## Finding a crystal with a chosen change in volume per atom among point defects in crystals that contain arsenic

This section records a search among 11 point defects in crystals that contain arsenic for one with a change in volume per atom of 0.771 %, with a tolerance of 0.100 %. Candidates are calculated one after another with LDA using VASP. For each candidate, the distance to the site's neighbours is already known from previous calculations and is tabulated below.

```
candidate    crystal structure                      defect  mean distance to neighbours (Å)
Ga2AsP                     R3m   S-doped, cell of 32 atoms                           2.4298
InAs               zinc blende  Ga-doped, cell of 32 atoms                           2.4616
Ga3SbAsP                  P3m1  Zn-doped, cell of 24 atoms                           2.4803
Al3AsP2                  I-4m2  Ti-doped, cell of 30 atoms                           2.4020
In2AsP                    P3m1  Se-doped, cell of 36 atoms                           2.7030
AlGa4As3P2                 R3m  Ge-doped, cell of 30 atoms                           2.3824
Ga2InAsP2                 P3m1   N-doped, cell of 24 atoms                           2.0697
Al2Ga2InAs5                R3m                      25% Si                           2.4079
Al4AsP3                   Amm2                    12.5% Pb                           2.6261
Al3Ga3As5P                P3m1  Ge-doped, cell of 48 atoms                           2.4068
Cd2AsBr                    R3m  In-doped, cell of 28 atoms                           2.5623
```

In earlier results for point defects in crystals that contain arsenic, a larger change in volume per atom was mostly found where the distance to the site's neighbours was larger. This relation, limited to point defects in crystals that contain arsenic, is used to select candidates.

1. The first candidate is Ga-doped InAs, with a change in volume per atom of −1.407 %.
2. The value is too low. A crystal with a larger distance to the site's neighbours is taken next, Al4AsP3 with 12.5% Pb (2.6261 Å), and gives 3.977 %.
3. A linear estimate based on the last two results puts the required distance to the site's neighbours at about 2.5281 Å. The nearest candidate left is In-doped Cd2AsBr, with 2.5623 Å, and the calculation gives 0.750 %.

Being within the tolerance, this crystal satisfies the search, and no further candidates are examined.